**The volume per atom of MgZnO2 (R-3m) as a function of strain along [1-100] under uniaxial stress**

Using PET-OMAD-S in UPET, we looked for the strain along [1-100] under uniaxial stress at which the volume per atom of MgZnO2 (R-3m) comes to 9.63 Å³, allowing a deviation of 0.01 Å³. The available runs are restricted to -2, -1, 0, +1 and +2 %, and intermediate settings were not computed.

A first calculation at 0 % yields 9.54 Å³.

So far the result is too low. Because stretching a crystal usually gives it more volume, the search continued with +2 % and obtained 9.63 Å³.

This is within the tolerance, which ends the search after two runs.